Which of these 12 crystals of space group P-6m2 that contain sulfur has a Debye temperature of 530 K, give or take 10 K? One candidate at a time, MACE-MPA-0 calculations in MACE 0.3.16 answer that.

Earlier calculations give the mean nearest-neighbour distance of every candidate, listed below.

```
candidate  mean nearest-neighbour distance (Å)
Lu2Se2S                                 2.7330
Y2GaInS6                                2.5394
Y2Se2S                                  2.7904
Y4P2S3                                  2.7368
Li6CS                                   2.1949
Zr4SeC2S                                2.4398
La2Se2S                                 2.9202
Lu2ScGaS6                               2.5083
Y2Te2S                                  2.9276
Sc2Se2S                                 2.6326
V2SiS2N2                                2.0675
AlGaIn2S6                               2.4511
```

For crystals of space group P-6m2 that contain sulfur, earlier results suggest that a larger mean nearest-neighbour distance usually comes with a lower Debye temperature, so the choice follows that trend. A first run on Y4P2S3 yields 294 K. That is too low, so a crystal with a smaller mean nearest-neighbour distance comes next: Li6CS, whose mean nearest-neighbour distance is 2.1949 Å. It gives 524 K. It falls within the tolerance, so the crystal has been found.